The question is at which pressure the lattice parameter a of LuCrO3 (Pnma) equals 5.4472 Å, to within 0.0020 Å. It is answered by PBEsol calculations carried out in the unnamed code. Runs are available only at the following settings: 0, 3, 6 and 9 GPa.

Starting at 0 GPa, the result is 5.4943 Å. The current result is too high. It is known that pressure usually shortens the lattice parameters. Accordingly, 6 GPa is chosen next. Result: 5.4622 Å.

A straight line through the last two runs reaches the target at about 8.8 GPa. The nearest available setting is 9 GPa, which gives 5.4476 Å. The tolerance is met. No further runs are made.